The minimum direct gap of HgS (zinc blende) is to reach 0.59 eV, within 0.05 eV, by a suitable choice of thickness of a film with (110) faces. Calculations with r2SCAN in GPAW find it. The available settings are limited to 4.2, 10.4, 16.6 and 22.9 Å.

The first run, at 4.2 Å, gives 1.48 eV. Since the first run sat at the end of the range and came out too high, the search can move in one direction only. Step: 16.6 Å, giving 0.57 eV. Close enough to 0.59 eV, within the tolerance. Done.